Which of the crystals that contain arsenic has the minimum direct gap we want

Which of these 11 crystals that contain arsenic has a minimum direct gap of 1.36 eV, within 0.07 eV? We find out by calculating minimum direct gap for one candidate after another with AM05 in Elk 10.4.9. The geometries come from an earlier relaxation with PBE.

What we do know up front is the mean atomic mass of every candidate:

| candidate | structure | mean atomic mass (u) |
|---|---|---|
| CaMgAsI | Pmm2 | 67 |
| Al4AsP3 | P-4m2 | 34 |
| CaMgAsBr | Pmm2 | 55 |
| GaCuAsCl | I2_12_12_1 | 61 |
| Al2AsP | R3m | 40 |
| BAs | zinc blende | 43 |
| Al2SbAs | R3m | 63 |
| GaAs | wurtzite | 72 |
| AlGaSbAs | R3m | 73 |
| AlBSbAs | R3m | 59 |
| AlGa2As3 | P3m1 | 65 |

In crystals that contain arsenic, the trend from earlier results is that the minimum direct gap is mostly smaller where the mean atomic mass is higher. We'll let that guide the choice.

Our first calculation is for AlGaSbAs, and it gives 0.24 eV. Too low. Next is AlBSbAs, whose mean atomic mass is lower at 59 u, and it gives 1.08 eV. A straight line through the last two results puts the target at a mean atomic mass of about 54 u. The closest remaining candidate is CaMgAsBr, at 55 u, and it gives 1.30 eV. So this is the crystal we were looking for.